Looking through crystals that contain potassium for the right band gap

Here the task was to find, among 13 crystals that contain potassium, a crystal with a band gap of 2.44 eV (tolerance 0.10 eV). We worked through them one by one with r2SCAN+rVV10 calculations in VASP 6.6.1. The structures we used had already been relaxed with PBE, a different method from the one used here.

This was the mean atomic mass we already knew for each candidate:

```
candidate          mean atomic mass (u)
K2Hg3Ge2S8 (C2)                      72
KNa2SbI6 (P4/m)                      97
K3Bi (P6_3/mmc)                      82
K2TeBr6 (Fm-3m)                      76
KSn2BiO6 (Amm2)                      58
KLaTi2O6 (Amm2)                      37
K2InAuI6 (P4/mmm)                   115
K2SeBr6 (Fm-3m)                      71
KCo2Hg9 (P6/mmm)                    164
KFe2Hg9 (P6/mmm)                    163
KLiH2O2 (Pm)                         13
KMgSb (P4/nmm)                       62
K5Br2N (P4/mmm)                      46
```

Earlier results for crystals that contain potassium showed that those with a higher mean atomic mass mostly had a smaller band gap. We used that to guide the choice.

We started with KMgSb, which gave 1.69 eV. With the result below the target, we chose KLaTi2O6, which had a lower mean atomic mass at 37 u, and got 2.51 eV. This was the crystal we wanted, so we stopped there.